### Searching crystals that contain copper for a wanted minimum direct gap

The aim here is to find, among 14 crystals that contain copper, one with a minimum direct gap of 2.35 eV to within 0.08 eV. Each candidate is calculated in turn using HSE06 in VASP 6.6.1. Before these calculations, all structures were relaxed with r2SCAN. We already know the mean atomic mass of each candidate, collected in the table below.

| candidate | mean atomic mass (u) |
|---|---|
| ZnCu2SiSeS3 (Cm) | 49.5 |
| NaCuSe (P4/nmm) | 55.2 |
| AlCuSe2 (R3m) | 62.1 |
| HfZnCu2Se4 (I-42m) | 85.9 |
| CsCu2Cl3 (Cmcm) | 61.1 |
| ZnCu2GeTe2Se2 (P1) | 84.8 |
| Cu5Ag3O4 (C2) | 58.8 |
| TiCu2HgTe4 (I-42m) | 110.7 |
| Cu2HgSnTe4 (I-42m) | 119.6 |
| MgCu2SiSe3S (Cm) | 56.1 |
| CdCu2SiSe4 (I-42m) | 72.9 |
| K5CuSe3 (P-62m) | 55.1 |
| Cu2ZnSnSe4 (I-42m) | 78.4 |
| InCuSe2 (I-42d) | 84.1 |

The choice is guided by earlier results for crystals that contain copper: those whose mean atomic mass is higher mostly have a minimum direct gap that is smaller.

We begin with InCuSe2, whose minimum direct gap comes out as 0.77 eV.

The value falls short, so we move to ZnCu2SiSeS3, with a lower mean atomic mass of 49.5 u, and obtain 2.30 eV.

This candidate meets the target. For ZnCu2SiSeS3 we obtain 2.30 eV, and the search ends after two runs.